### Setting the pressure to match a wanted lattice parameter a for MoTe4Br (P-1)

At what pressure does MoTe4Br (P-1) reach a lattice parameter a of 6.715 Å, to within 0.006 Å? To find out, we run r2SCAN+D3(BJ) calculations in GPAW at several settings. Calculations are possible at 0, 1, 2 and 4 GPa, and at no other settings.

To begin, we calculate at 0 GPa. The result is 6.840 Å. Running 1 GPa next gives 6.804 Å. This setting was chosen because the value was too high and pressure usually shortens the lattice parameters. A straight line through the last two runs reaches the target at about 3.5 GPa. The nearest available setting is 4 GPa, which gives 6.713 Å. That is close enough to 6.715 Å, and the search ends after three runs.